### Searching films that contain nitrogen for a target band gap

Using HSE06 in VASP, we calculate the band gap of 10 films that contain nitrogen one by one until we find a value within 0.080 eV of 2.497 eV. From earlier calculations, the mean nearest-neighbour distance of each candidate is already known:

```
candidate      crystal structure    film  mean nearest-neighbour distance (Å)
SiN2(001)                   Pa-3   4.4 Å                               1.5760
ScGaN2(10-10)               R-3m   5.4 Å                               1.9219
GaBN2(11-20)                P3m1   8.6 Å                               1.6002
AlBPN(11-20)                P3m1   4.7 Å                               1.6785
TaNO(110)                 P2_1/c   3.5 Å                               1.9096
ScBN2(11-20)                P3m1   4.6 Å                               1.6237
InAlN2(010)               Pna2_1  10.0 Å                               1.9106
AlBN2(11-20)                 R3m   7.1 Å                               1.5876
SiGeN2O(010)                  Cc   8.5 Å                               1.6725
Mg3BN3(110)               P4/mmm  10.9 Å                               1.7417
```

In earlier results for films that contain nitrogen, candidates with a larger mean nearest-neighbour distance mostly showed a smaller band gap. That trend guides the selection here.

1. Run 1: SiGeN2O(010), giving 3.856 eV.
2. Too high. We move to a crystal with a larger mean nearest-neighbour distance, namely TaNO(110) (1.9096 Å), which gives 2.854 eV.
3. That is above the target, so the next candidate should have a larger mean nearest-neighbour distance: ScGaN2(10-10), whose mean nearest-neighbour distance is 1.9219 Å. It gives 1.820 eV.
4. Since the value is too low, the next choice is InAlN2(010), whose mean nearest-neighbour distance of 1.9106 Å is smaller. It yields 2.456 eV.

This crystal falls within the tolerance of the target, so the search ends with it.